Finding a crystal with a wanted density of states near the Fermi level among films that contain tungsten

This search goes through 15 films that contain tungsten to find one with a density of states near the Fermi level of 1.092 states/eV per atom, within 0.040 states/eV per atom. The density of states near the Fermi level is calculated with r2SCAN in VASP 6.6.1, one candidate at a time. The table below collects the mean nearest-neighbour distance for all candidates, known from earlier calculations.

| candidate | crystal structure | film | mean nearest-neighbour distance (Å) |
|---|---|---|---|
| NbW3(010) | Cmmm | 9.0 Å | 2.71 |
| TiWO4(100) | Pmn2_1 | 8.5 Å | 1.88 |
| W3Mo2(001) | C2/m | 5.0 Å | 2.60 |
| TiW3(100) | C2/m | 4.5 Å | 2.59 |
| RhW(100) | Pmma | 8.8 Å | 2.61 |
| VWSi4(110) | C2/m | 5.9 Å | 2.49 |
| AuW(110) | CsCl type | 9.0 Å | 2.73 |
| TiWSi2(100) | Pmn2_1 | 7.9 Å | 2.43 |
| CuPt2W(110) | P4/mmm | 5.9 Å | 2.66 |
| NiW(110) | P4/mmm | 3.7 Å | 2.45 |
| Ti2WMoC4(010) | C2/m | 6.1 Å | 2.05 |
| WB2(10-10) | P6_3/mmc | 10.1 Å | 1.90 |
| WSi2(110) | I4/mmm | 4.5 Å | 2.53 |
| CoWP(001) | Pnma | 13.4 Å | 2.24 |
| IrW(100) | Pmma | 6.7 Å | 2.66 |

Since earlier results for films that contain tungsten show that a larger mean nearest-neighbour distance mostly comes with a higher density of states near the Fermi level, the mean nearest-neighbour distance gives us a hint about where to look.

The first candidate is CuPt2W(110), and its density of states near the Fermi level comes out as 0.503 states/eV per atom.

That falls short, so the next candidate is AuW(110), with a larger mean nearest-neighbour distance of 2.73 Å. Its result is 1.106 states/eV per atom.

This is the crystal we were looking for, so the search is finished.